# Crystals of four elements with a specified net spin moment per atom

Problem: which of 12 crystals of four elements has a net spin moment per atom of 0.294 μB within 0.040 μB? The net spin moment per atom is calculated one candidate at a time with PBEsol in the unnamed code.

Values of density of states near the Fermi level for the candidates, from earlier calculations:

| candidate | structure | DOS within 0.2 eV of the Fermi level (states/eV per atom) |
|---|---|---|
| TaCrMoC3 | P3m1 | 0.463 |
| Ba2VMnO6 | P4/mmm | 0.207 |
| In2CuSnO6 | P-6m2 | 0.211 |
| FeCo3Ni3Pt | P-4m2 | 1.015 |
| HfTi2Cr2N5 | R3m | 0.413 |
| Cd2MoSiO6 | Fm-3m | 0.330 |
| Mn6AlAgC2 | P4/mmm | 0.665 |
| PaBa2SmO6 | Fm-3m | 0.928 |
| Fe4CoNi2Pd | Amm2 | 0.961 |
| Nd2AlFeO6 | Fm-3m | 1.798 |
| SrCaRu2O6 | I-42m | 0.617 |
| Sr2MnMoO6 | Fm-3m | 0.259 |

The choice is guided by earlier results for crystals of four elements, in which a higher density of states near the Fermi level was mostly accompanied by a larger net spin moment per atom.

Starting with Mn6AlAgC2, the calculated net spin moment per atom is 1.080 μB. The result exceeds the target. The next candidate has a lower density of states near the Fermi level: In2CuSnO6 (0.211 states/eV per atom), giving 0.099 μB. From a straight line through the two latest results, the density of states near the Fermi level sought is about 0.301 states/eV per atom, so Cd2MoSiO6, whose density of states near the Fermi level of 0.330 states/eV per atom is nearest among those remaining, is calculated next. It gives 0.151 μB. A straight line through the last two results puts the target at a density of states near the Fermi level of about 0.657 states/eV per atom. Of the crystals left, SrCaRu2O6 comes nearest, with 0.617 states/eV per atom, and gives 0.310 μB. The tolerance is met, and this crystal is the one looked for. The search took four runs.